# Adjusting the pressure until SiHCl2 (P2_1/c) has the required lattice parameter a

Which pressure puts the lattice parameter a of SiHCl2 (P2_1/c) at 6.6232 Å, within 0.0200 Å? Calculations with r2SCAN+rVV10 in the unnamed plane-wave code settle it. Runs are only available at 0, 2, 4 and 6 GPa.

First run at 0 GPa, result 6.9912 Å. Since pressure usually shortens the lattice parameters and the value so far is too high, 4 GPa is the next setting to try. It gives 6.6867 Å. That moved the right way but too little. At 6 GPa I get 6.6137 Å. That is close enough, so the search stops after three runs.